One at a time, 11 crystals that contain gallium are calculated with PBEsol in VASP until one shows an elastic constant C11 of 360.47 GPa, within 10.00 GPa. For each candidate, earlier calculations give the formation energy shown in the table.

| candidate | structure | formation energy (eV/atom) |
|---|---|---|
| Al2GaAsN2 | P3m1 | −0.67 |
| MgGaIn2 | I-4m2 | −0.05 |
| GaCo | CsCl type | −0.34 |
| Ga2SbAs | R3m | −0.18 |
| Al4Ga2As5P | P3m1 | −0.40 |
| Sr2TaGaO6 | Fm-3m | −2.88 |
| SrTiGaIr | F-43m | −0.14 |
| AlGa2BN4 | P-42m | −0.84 |
| LuGaO3 | cubic perovskite | −2.43 |
| AlGa2InP4 | P-4m2 | −0.38 |
| AlGa2N3 | I-4m2 | −0.91 |

Since earlier results for crystals that contain gallium show a higher formation energy mostly going with a lower elastic constant C11, the candidates are chosen accordingly.

To begin with, Al4Ga2As5P is calculated and yields 133.80 GPa. Since the result is too low, the next candidate has a lower formation energy. This is LuGaO3, at −2.43 eV/atom, and it gives 366.39 GPa. Since this is within the tolerance of the target value, this crystal is the one that was looked for, found after two runs.